Which of 10 crystals of space group I4/mcm has a transverse speed of sound of 1.8 km/s, within 0.1 km/s? The transverse speed of sound is calculated for one candidate at a time with PET-OMAD-S in UPET.

Known values of the mean atomic mass for the candidates are as follows.

```
candidate  mean atomic mass (u)
SrB2C2                     26.7
BaZrO3                     55.3
TaV4Si3                    58.6
InAgI2                    119.1
KBrF4                      32.5
InTlS2                     95.8
InTlTe2                   143.6
Ti5AlSb2                   63.7
KInSe2                     78.0
KHF2                       19.5
```

For crystals of space group I4/mcm, earlier results suggest that the mean atomic mass and the transverse speed of sound mostly move in opposite directions. Candidates with a higher mean atomic mass are therefore expected to have a lower transverse speed of sound.

1. We start with KHF2. Its transverse speed of sound comes out as 2.4 km/s.
2. The value is too high, so the search turns to a higher mean atomic mass: KBrF4, at 32.5 u, gives 1.8 km/s.

The deviation is within the tolerance. The crystal sought has therefore been found after two runs.